Search for the biaxial strain in the (001) plane that yields a target mean nearest-neighbour distance in WO3 (P4/ncc)

A target mean nearest-neighbour distance of 1.826 Å for WO3 (P4/ncc), within 0.001 Å, is approached by varying the biaxial strain in the (001) plane, with each run computed using r2SCAN in VASP. Only the settings -2, -1, 0 and +2 % were accessible to the calculations.

The search is started at 0 %, where 1.830 Å is obtained. The value obtained so far was too high. Since stretching a crystal usually moves its atoms apart, the search was moved to -2 %, where 1.822 Å was obtained. From a straight line through the two most recent results, the target is expected at about -1.0 %. At -1 %, the nearest available setting, 1.826 Å is obtained. With this value, the target of 1.826 Å is reached within the tolerance after three runs, and the search was stopped.